### Search among crystals of space group P2 for a set band gap

Using CP2K 2026.2 with PBE, candidates among 9 crystals of space group P2 are calculated one by one until one has a band gap of 3.2 eV, within 0.2 eV.

Earlier calculations give the mean nearest-neighbour distance of each candidate:

| candidate | mean nearest-neighbour distance (Å) |
|---|---|
| HfSiGeTe6 | 2.6094 |
| HfTi3O8 | 1.9037 |
| HfSiGeO6 | 1.7056 |
| Ti2Al5Pt | 2.7459 |
| HfSn3O8 | 2.0620 |
| HfSiGeS6 | 2.2017 |
| Zr3HfO8 | 2.0521 |
| SiGeO4 | 1.6727 |
| HfSiGeSe6 | 2.3653 |

Among crystals of space group P2, a larger mean nearest-neighbour distance mostly goes with a smaller band gap, according to earlier results. The choice follows this. Beginning with HfSiGeTe6 gives 0.0 eV. To bring the value up, HfTi3O8 is chosen (mean nearest-neighbour distance 1.9037 Å, smaller). Result: 2.7 eV. A straight line through the last two results puts the target at a mean nearest-neighbour distance of about 1.7730 Å. Nearest among those left is HfSiGeO6 (1.7056 Å), which gives 4.4 eV. Nothing found. The rule and the results so far put the wanted mean nearest-neighbour distance between 1.7056 Å and 1.9037 Å. No candidate left untried lies in that window. Nearest was HfTi3O8, at 2.7 eV.